For GaAlSb2 (P-4m2), the biaxial strain in the (001) plane giving a density of 4.68 g/cm³ within 0.01 g/cm³ is sought by calculation (RPBE, SIESTA). Only the following settings are open for runs: -3, -2, -1 and 0 %.

At 0 % the first run gives 4.51 g/cm³. With the value too low, −1 % is taken next, since stretching a crystal usually lowers its density. Obtained: 4.56 g/cm³.

Straight-line estimate: −3.4 %. Next run at the nearest available setting, −3 %. Result 4.68 g/cm³. The run at −3 % gives 4.68 g/cm³, which meets the target. Runs made: three runs.